### Targeting a specified density in NbMoN2 (P-6m2) through control of biaxial strain in the (0001) plane

The aim is to find the biaxial strain in the (0001) plane at which the density of NbMoN2 (P-6m2) reaches 8.651 g/cm³, within 0.020 g/cm³. This is determined by a series of PBEsol calculations in VASP. Calculations are available only at the following settings: -2, -1, 0, +1 and +2 %.

The initial setting is +1 %. This gives 8.762 g/cm³. The result up to this point is too high. Given that stretching a crystal usually lowers its density, the setting +2 % is examined next. It gives 8.645 g/cm³. This value satisfies the tolerance, and the search therefore ends. Exactly 8.651 g/cm³ would, by interpolation between the runs, correspond to a setting of about +1.95 %.